Which of the 14 crystals that contain aluminium has a mean nearest-neighbour distance of 2.1434 Å, within 0.0300 Å? We calculate the mean nearest-neighbour distance of one candidate after another with PBE in CP2K. What we know beforehand is the mean atomic mass of every candidate, listed here:

| candidate | mean atomic mass (u) |
|---|---|
| Al3Ga2As3P2 (Cm) | 50.7 |
| AlGa4As5 (I-4m2) | 68.0 |
| Ti2AlCu (P4/mmm) | 46.6 |
| Al3AsP2 (Cm) | 36.3 |
| AlGa5Sb6 (Cm) | 92.2 |
| ZrHfAlNi (F-43m) | 88.8 |
| Al3InN4 (Pm-3m) | 31.5 |
| NbAl2Ru (I-4m2) | 62.0 |
| Al2CO (R3m) | 20.5 |
| AlB2AsP2 (I-4m2) | 30.9 |
| TaNbAl6 (P4/mmm) | 54.5 |
| Ti3AlRh4 (Im-3m) | 72.8 |
| TiAl2Pd3 (P-3m1) | 70.2 |
| AlNi (CsCl type) | 42.8 |

Since earlier results for crystals that contain aluminium show that a higher mean atomic mass mostly comes with a larger mean nearest-neighbour distance, we choose the next candidate with this in mind. We start with TaNbAl6 and obtain a mean nearest-neighbour distance of 2.7260 Å. The value is too high. A lower mean atomic mass should help, so we take Al2CO, whose mean atomic mass is 20.5 u, and obtain 1.9203 Å. A straight line through the last two results puts the target at a mean atomic mass of about 29.9 u. Of the candidates left, AlB2AsP2 comes nearest with 30.9 u, and it gives 2.0992 Å. On a straight line through the last two points, the target corresponds to a mean atomic mass of about 33.5 u. We therefore take Al3InN4, whose mean atomic mass of 31.5 u is the closest left, and obtain 2.1473 Å. We have therefore found the crystal in question and can stop here.